### Finding the pressure that gives Ni (bcc) a chosen lattice parameter a

We ask at which pressure the lattice parameter a of Ni (bcc) reaches 2.699 Å, within 0.002 Å, and answer with LDA calculations in Quantum ESPRESSO 7.5. We restrict the search to 0, 2.5, 5 and 10 GPa, since these are the only settings at which a run is possible.

Our first setting is 0 GPa. It gives 2.717 Å.

So far the result is too high. We know that pressure usually shortens the lattice parameters. This points us to 5 GPa, and the run there gives 2.700 Å. This is within the tolerance, so the search stops here.